A crystal with a maximum zone-centre phonon frequency without LO shift of 493.86 cm⁻¹, to within 10.00 cm⁻¹, is to be found among 12 crystals of space group Imm2. Each candidate is calculated in turn with MACE-MPA-0 in MACE. The mean nearest-neighbour distance of each candidate, known from earlier calculations, is listed in the following table.

<table>
<tr><th>candidate</th><th>mean nearest-neighbour distance (Å)</th></tr>
<tr><td>NbWMoSi6</td><td>2.622</td></tr>
<tr><td>MgZn6O7</td><td>2.000</td></tr>
<tr><td>TaCrN2</td><td>2.114</td></tr>
<tr><td>BaSrPb2O6</td><td>2.277</td></tr>
<tr><td>YTiFe2Co2</td><td>2.562</td></tr>
<tr><td>In2WB2</td><td>2.063</td></tr>
<tr><td>HfTiGeO6</td><td>2.048</td></tr>
<tr><td>Ga5SbP4</td><td>2.409</td></tr>
<tr><td>TiTaWC3</td><td>2.166</td></tr>
<tr><td>Al5As4P</td><td>2.438</td></tr>
<tr><td>Al3P2N</td><td>2.083</td></tr>
<tr><td>LuYGa2O6</td><td>2.034</td></tr>
</table>

The choice was guided by earlier results for crystals of space group Imm2, in which the maximum zone-centre phonon frequency without LO shift is mostly lower where the mean nearest-neighbour distance is larger.

The calculation for the first candidate, NbWMoSi6, yields 395.36 cm⁻¹. With the result too low, Ga5SbP4 is taken next, as its mean nearest-neighbour distance of 2.409 Å is smaller. It gives 352.66 cm⁻¹. Against expectation, Ga5SbP4 gives a value further from the target. The mean nearest-neighbour distance thus does not account for everything, and further candidates are calculated. Since the value is too low, a candidate with a smaller mean nearest-neighbour distance is chosen. TaCrN2 (2.114 Å) gives 493.09 cm⁻¹. The target 493.86 cm⁻¹ is thereby met, so this crystal was taken as the one looked for.